The task was to set the strain along [100] under uniaxial stress so that SiGeO4 (Cmmm) had a uniaxial stress of 7.637 GPa, within 0.800 GPa. Calculations with PET-MAD-S 1.6+D3(BJ) in UPET 0.3.1 answered it. The answer had to come from runs at -1.5, -0.75, +0.75 and +1.5 %. Those were the only settings allowed.

At +0.75 %, the first run gave 3.707 GPa. So far the result was too low. It is known that more stretching needs more tensile stress. That pointed to +1.5 % as the next setting. The run gave 7.149 GPa. The target was 7.637 GPa, and this result fell within the tolerance. The search ended.